Target: a band gap of 2.26 eV within 0.09 eV, among 13 crystals that contain gallium. Each candidate was calculated individually with PBE+D3(BJ) using the unnamed code.

The volume per atom of each candidate, taken from earlier calculations, is listed below.

| candidate | structure | volume per atom (Å³) |
|---|---|---|
| GaAs | rock salt | 18.8 |
| GaS | P6_3/mmc | 21.6 |
| GaCo | CsCl type | 11.6 |
| Ga4Se3S | Pmn2_1 | 23.8 |
| GaN | wurtzite | 11.5 |
| Ga8Se3S5 | Pm | 22.7 |
| Ga2O3 | P-3m1 | 10.7 |
| Ga8TeS7 | Pm | 22.7 |
| Ga2O3 | C2/m | 10.8 |
| GaSb3 | Fm-3m | 24.3 |
| GaN | zinc blende | 11.5 |
| Ga3Se | Cu3Au type | 20.2 |
| GaSe | R3m | 24.4 |

The choice of candidates relied on earlier results for crystals that contain gallium, in which the band gap is mostly smaller where the volume per atom is larger.

Starting with GaN (zinc blende), the band gap comes out as 1.67 eV.

Since the value falls short of the target, Ga2O3 (P-3m1) was taken next because of its smaller volume per atom of 10.7 Å³. The result is 2.21 eV.

The result matches the target of 2.26 eV within the tolerance, so this is the crystal sought.